Which thickness of a film with (0001) faces gives ZnSnO3 (R-3) an electron affinity of 5.124 eV? The tolerance is 0.050 eV. Runs with PBE in Quantum ESPRESSO settle this. Only the settings 4.8, 9.5, 14.3 and 19.1 Å are available for runs.

At 19.1 Å the result is 5.258 eV. The opening run used the extreme setting at one end. Its value lay above the target. The remaining candidates all lie on one side of it. Of these, 9.5 Å comes next. It yields 4.915 eV.

The results at 9.5 Å and 19.1 Å bracket the target. A run at 14.3 Å lies between them. Its value is 5.145 eV. The result matches the target of 5.124 eV within the tolerance. The search stops after three runs.